Screening crystals of space group I4/mmm that contain copper by Grüneisen parameter

We look for a Grüneisen parameter of 2.36, within 0.03, among 9 crystals of space group I4/mmm that contain copper, calculating one candidate at a time with PBEsol in VASP. Here is the shear modulus of each candidate, as found in earlier calculations.

| candidate | shear modulus (GPa) |
|---|---|
| SrCu2Se2 | 23.6 |
| Al3Cu | 36.1 |
| ScCu2Si2 | 72.6 |
| CaCu2Si2 | 59.1 |
| SrCu2Ge2 | 45.3 |
| LuCu2Si2 | 75.4 |
| ScCu2 | 47.9 |
| TlCu2Se2 | 19.9 |
| LiCu2P2 | 40.2 |

Earlier results show a rule for crystals of space group I4/mmm that contain copper: if the shear modulus is higher, the Grüneisen parameter is mostly smaller. The choice follows this rule.

The first candidate is ScCu2, with a Grüneisen parameter of 1.71. Since the value is too low, the next candidate has a lower shear modulus: SrCu2Se2 with 23.6 GPa, giving 2.40. That is too high, so the next crystal should have a higher shear modulus: Al3Cu, with 36.1 GPa. It gives 2.37. This crystal meets the target within the tolerance, and the search ends after three runs.